The aim is to find the biaxial strain in the (110) plane at which the in-plane stress of IrO2 (rutile) reaches -7.9 GPa, within 1.0 GPa. Calculations with PBEsol in VASP answer this. Runs were possible only at the settings -2, -1, +1 and +2 %.

At -2 %, the calculation yields -16.4 GPa. The result so far is too low. It is known that more stretching needs more tensile stress. The next run therefore uses +1 %. It gives 7.1 GPa. A linear estimate from the last two points puts the target near -0.9 %. We run at -1 %, the closest setting available. The result is -7.8 GPa. The result falls within the tolerance. In total, the search took three runs.